Among 11 crystals that contain oxygen, one with a band gap of 4.00 eV within 0.20 eV is sought. Candidates are calculated one after the other with r2SCAN using the unnamed plane-wave code. The mean atomic mass of each candidate is already known and is listed in the following table.

```
candidate,structure,mean atomic mass (u)
BaO,rock salt,76.66
IrO,NiAs type,104.11
Al2O3,R-3c,20.39
SnO2,P4_2/nmc,50.24
LaTiO2N,P1,46.56
V2O5,Cmmm,25.98
MgO,Cm,20.15
Li2O2,P6_3/mmc,11.47
KLaMgWO6,F-43m,48.21
TeO2,fluorite,53.20
Rh2O3,Pbcn,50.76
```

For crystals that contain oxygen, previous results suggest that the mean atomic mass and the band gap tend to move in opposite directions: those with a higher mean atomic mass mostly have a smaller band gap. This serves as a guide in the present search.

1. The first candidate is V2O5, with a band gap of 0.07 eV.
2. This value is too low, so a crystal with a lower mean atomic mass is considered next: MgO, whose mean atomic mass is 20.15 u. It gives 4.09 eV.

The deviation from the target lies within the tolerance. This crystal is accordingly the one sought, found after two runs.